**Band gap of Ga2AsP (P3m1) as a function of strain along [0001] under uniaxial stress**

Task: find the strain along [0001] under uniaxial stress at which Ga2AsP (P3m1) has a band gap of 1.62 eV, give or take 0.01 eV. Each run uses HSE06@PBE in GPAW. The structures were relaxed beforehand with LDA. Runs are only possible at -0.8, 0, +0.8 and +1.6 %.

We start at 0 %. The result is 1.53 eV.
The result lies below the target, and one run gives no direction. So we also run at +0.8 %, which gives 1.59 eV.
The change was in the right direction but too small. At +1.6 %, further along, we get 1.62 eV.
The target is met, so the search finishes.